Among 8 crystals of space group I4/mmm, a crystal with an elastic constant C33 of 60.42 GPa, to within 10.00 GPa, was sought. Candidates were calculated one after another with r2SCAN+rVV10, using VASP.

For each candidate, the mean nearest-neighbour distance obtained in earlier calculations is listed in the table that follows.

```
candidate  mean nearest-neighbour distance (Å)
Hf2Pd                                   2.8608
Au                                      2.8559
Al2Ru                                   2.5824
HgCl                                    2.4646
Zr2Pd                                   2.8924
Mg                                      3.0755
PdBi2                                   2.9649
TaSi2                                   2.6706
```

For crystals of space group I4/mmm, previous results indicated that the mean nearest-neighbour distance and the elastic constant C33 mostly moved in opposite directions, those with a larger mean nearest-neighbour distance having a lower elastic constant C33. This informed the selection.

For TaSi2, the first candidate, the calculated elastic constant C33 was 451.14 GPa. The value lay above the target, so the search moved to a larger mean nearest-neighbour distance. For Mg, with 3.0755 Å, the calculation gave 54.85 GPa. The value agreed with the target of 60.42 GPa, so this crystal was taken as the one sought.